We want the biaxial strain in the (0001) plane at which Zn3HgTe2Se2 (P3m1) has a strain normal to the plane of -1.0 %, to within 0.2 %. The runs use PBE in Quantum ESPRESSO. The available settings are -3, -1.5, +1.5 and +3 %. There are no runs at any other setting.

The first run is at +3 % and gives -1.8 %. We know that a crystal that is stretched in a plane usually gets thinner across it. With the current value too low, that points to -1.5 %, and the run there gives 1.0 %. On a straight line through the last two results, the target sits at about +1.7 %. At +1.5 %, the nearest setting, we get -0.9 %. This lies within the tolerance of the target, and the search is done.

Written out in one place, the runs above in the order they were made:

<table>
<tr><th>strain (%)</th><th>normal strain (%)</th></tr>
<tr><td>3</td><td>-1.8</td></tr>
<tr><td>-1.5</td><td>1.0</td></tr>
<tr><td>1.5</td><td>-0.9</td></tr>
</table>